### Determination of the biaxial strain in the (001) plane that gives Cs3Cu8Se6 (C2/m) a specified volume per atom

The aim is to determine at which biaxial strain in the (001) plane the volume per atom of Cs3Cu8Se6 (C2/m) reaches 21.57 Å³, within 0.02 Å³. This is addressed with calculations at the PBEsol level in VASP 6.6.1. Calculations are available only at -0.5, 0, +0.5 and +1 %.

The search begins at +0.5 %, where the result is 21.74 Å³.

So far the result is too high. It is known that stretching a crystal usually gives it more volume. The search therefore moves to 0 %, and the result there is 21.58 Å³. With this result inside the tolerance, the search is complete after two runs.